In search of the right share of In replaced by Al: the longitudinal speed of sound of In4SbAsP2 (Pmm2)

The aim here is to find the share of In replaced by Al at which In4SbAsP2 (Pmm2) attains a longitudinal speed of sound of 4.943 km/s, to within 0.080 km/s. The answer comes from calculations with PBEsol, run in the unnamed plane-wave code. Within this study, a crystal can be computed at 25, 50, 75 and 100 % only.

Starting at 100 % gives a value of 6.146 km/s. Since the first run already used an extreme setting and its result came out too high, there was no choice about the direction of the next step. That step was 50 %, with a result of 4.923 km/s. That is close enough to the target of 4.943 km/s, so the search stops after two runs. An interpolation between the calculated points places the exact value of 4.943 km/s near 50.8 %.